This section determines, by PBEsol calculations in VASP, the share of N replaced by C for which the distance to the site's neighbours of InN (wurtzite) is 2.201 Å, within 0.002 Å. Runs are restricted to the settings 0, 5.56, 12.5 and 25 %.

Starting at 12.5 %, the calculation gives 2.168 Å. With the value too low and the trend unknown, the next run is placed at 5.56 %, giving 2.162 Å. The direction of the last step was wrong. A run at 25 %, on the opposite side, yields 2.201 Å. The result 2.201 Å at 25 % meets the target, and the search ends after three runs.